# Finding the share of In replaced by Ga at which AlIn3O6 (R3) reaches a target formation energy

We sought the share of In replaced by Ga at which the formation energy of AlIn3O6 (R3) reaches -2.35 eV/atom, within 0.01 eV/atom, using r2SCAN+rVV10 calculations in the unnamed code. Only the settings 0, 33.3, 66.7 and 100 % are accessible in the present set of runs.

At 100 %, the initial calculation yields -2.44 eV/atom. 66.7 % was tried next, because the first run, made at the end of the range of settings, gave a value that was too low and left candidates on one side only. It gave -2.35 eV/atom. The result agrees with the target of -2.35 eV/atom within the tolerance, so the search stopped here.